### Setting the shortest interatomic distance of TlBr (CsCl type) by biaxial strain in the plane normal to [001]

The target is a shortest interatomic distance of 3.526 Å for TlBr (CsCl type), within 0.003 Å. To find the biaxial strain in the plane normal to [001] that gives it, runs with PBE in the unnamed plane-wave code were made. At present, runs can be set up at -3, -2, -1, 0, +0.5, +1, +2.5 and +3 % only.

With the first setting, 0 %, the value is 3.510 Å. So far the value is too low. Since stretching a crystal usually moves its atoms apart, the next setting lies on the side that corrects this, and +2.5 % gives 3.552 Å. According to a straight line through the last two runs, about +0.95 % should meet the target. The run at +1 %, the closest setting, gives 3.526 Å. With this, the search is complete after three runs.